Choice of a crystal with a prescribed formation energy from crystals that contain niobium

To find which of 9 crystals that contain niobium has a formation energy of -0.475 eV/atom within 0.020 eV/atom, I calculated the candidates one by one using VASP 6.6.1 at the PBE level. The mean nearest-neighbour distance of each candidate is known from earlier calculations and is listed in the following table.

| candidate | mean nearest-neighbour distance (Å) |
|---|---|
| TaNb4CN4 (Amm2) | 2.230 |
| Nb2Se3 (P2_1/m) | 2.588 |
| NbV2MoSe8 (Pmmm) | 2.484 |
| HfNb3Si8 (C222) | 2.579 |
| Na3Ta2NbO9 (P-3m1) | 2.152 |
| Nb2MoN3 (P-3m1) | 2.190 |
| TiNbW2Si4 (Pmm2) | 2.583 |
| ScNb3Al12 (P4mm) | 2.779 |
| Zr2HfTi4NbSi8 (Pmm2) | 2.643 |

Earlier results show a tendency among crystals that contain niobium: a larger mean nearest-neighbour distance mostly goes with a higher formation energy. This served as a guide for the choice.

A first calculation for ScNb3Al12 gave -0.369 eV/atom.

This is too high, so I turned to a crystal with a smaller mean nearest-neighbour distance: Zr2HfTi4NbSi8, whose mean nearest-neighbour distance is 2.643 Å. It gave -0.483 eV/atom.

Its value matches the target of -0.475 eV/atom within the tolerance, so this is the crystal I was looking for.